### Control of the density of YSc2N3 (P-3m1) by the pressure

For YSc2N3 (P-3m1), the pressure is sought at which the density comes to 5.175 g/cm³ within 0.010 g/cm³. The runs use PET-OMAD-S in UPET. Calculations are available only at the following settings: 0, 3, 6 and 12 GPa.

At 3 GPa, the first run yields 5.103 g/cm³. The value so far is too low. Since pressure raises the density, the next run uses 6 GPa, which gives 5.178 g/cm³. With this value inside the tolerance, the search is complete after two runs. Interpolation between the runs places exactly 5.175 g/cm³ at about 5.88 GPa.